Our search covers 12 crystals of space group C2/m. The target is a volume per atom of 8.20 Å³ with a tolerance of 0.50 Å³. Each step is one calculation with PET-OMAD-S in UPET.

The mean atomic mass of every candidate is known beforehand and is shown below.

```
candidate   mean atomic mass (u)
ZrTi3N4                     36.4
Ti5Nb2N7                    37.4
Ta3CN2                      97.1
Ca6InAu                     69.0
Li6H5F                       5.5
TiSi3O8                     21.7
HfTiN2                      63.6
Na3Sc2InS6                  38.8
CdSnO3                      55.8
LaSc6GaN8                   36.9
Na3In2CoO6                  37.8
InAg7O4                     77.8
```

A trend from earlier results guides the choice. Among crystals of space group C2/m, those whose mean atomic mass is higher mostly have a volume per atom that is larger. Our first calculation is for Na3In2CoO6. The volume per atom is 11.45 Å³. Too high. To bring the value down, we move to a lower mean atomic mass. The next candidate is TiSi3O8 with 21.7 u, and it gives 8.45 Å³. That is close enough to 8.20 Å³, and the search ends with this crystal.